# Searching films with (010) faces that contain phosphorus for a chosen electron affinity

In this example we search among 15 films with (010) faces that contain phosphorus. The goal is an electron affinity of 4.87 eV, within 0.04 eV. We run r2SCAN calculations in GPAW, one candidate after another. Before we start, let us look at what is known. Earlier calculations provide the band gap of each candidate. The table lists them.

| candidate | crystal structure | film | band gap (eV) |
|---|---|---|---|
| AlIn2P3(010) | Cc | 10.5 Å | 1.86 |
| HgP4(010) | P2_1/c | 7.8 Å | 0.64 |
| In3AsPN(010) | Cm | 6.1 Å | 0.96 |
| Al2In3As3P2(010) | Cm | 6.2 Å | 0.87 |
| Al3As2P(010) | Imm2 | 11.9 Å | 1.47 |
| ZnSnAsP(010) | Cc | 4.1 Å | 1.21 |
| Al6SbAs3P2(010) | Cm | 12.1 Å | 1.76 |
| In4AsP3(010) | Cm | 10.5 Å | 1.50 |
| AlIn2SbP2(010) | Imm2 | 4.3 Å | 1.25 |
| In3SbP2(010) | Imm2 | 6.4 Å | 0.32 |
| Al2PN(010) | Cm | 5.2 Å | 2.10 |
| Al4AsP3(010) | Cm | 7.9 Å | 1.70 |
| In3SbAsP(010) | Cm | 8.9 Å | 1.28 |
| Al3AsPN(010) | Imm2 | 7.4 Å | 1.12 |
| Al2In2BP5(010) | Cm | 5.8 Å | 0.63 |

The band gap is a good guide here. For films with (010) faces that contain phosphorus, earlier results show that a larger band gap mostly means a smaller electron affinity. We choose candidates with this in mind. The first candidate is Al2In3As3P2(010). Its electron affinity comes out as 4.64 eV. The value lies below the target. The next candidate should have a smaller band gap. Al2In2BP5(010) has 0.63 eV, and it gives 4.89 eV. That is a match. The crystal meets the target of 4.87 eV, and the search ends after two runs.